Finding the biaxial strain in the (0001) plane at which GaAlP2 (R3m) reaches a target mean nearest-neighbour distance

The mean nearest-neighbour distance of GaAlP2 (R3m) depends on the biaxial strain in the (0001) plane. Runs with SevenNet-0 in SevenNet are used to find where it comes to 2.2940 Å, within 0.0020 Å. Runs can only be done at -4.5, -3, -1.5 and 0 %. Nothing in between is available.

At 0 %, the first calculation yields 2.3219 Å. We know that stretching a crystal usually moves its atoms apart. With the value so far too high, the next setting to try is -3 %. It gives 2.2941 Å. The target of 2.2940 Å is met within the tolerance, and the search finishes after two runs.